The aim is to find the biaxial strain in the (0001) plane at which ZrSiC2 (R3m) has a maximum zone-centre phonon frequency without LO shift of 747.67 cm⁻¹ within 0.90 cm⁻¹, using PBEsol calculations in Quantum ESPRESSO 7.5. Runs are available only at 0, +1.2, +2.4 and +3.6 %.

The first run, at 0 %, gives 765.27 cm⁻¹.

With the first run at an end of the range and its result too high, the remaining candidates lie on one side. +2.4 % is run next and gives 752.78 cm⁻¹.

A straight line through the last two runs reaches the target at about +3.4 %. The nearest available setting, +3.6 %, gives 747.40 cm⁻¹.

This is within the tolerance, and the search ends.